At what share of In replaced by Re does the distance to the site's neighbours of InAs (zinc blende) come to 2.6805 Å, to within 0.0100 Å? I looked for it with MACE-MPA-0, run in MACE. I can only run it at 0, 3.7, 6.25 and 12.5 %.

At 3.7 %, the first result is 2.4420 Å. This is too low. I needed a second point to see the direction. At 6.25 % I get 2.4415 Å. Wrong direction. At 0 %, on the other side, the result is 2.6826 Å. That is close enough to the target of 2.6805 Å, and I stopped there.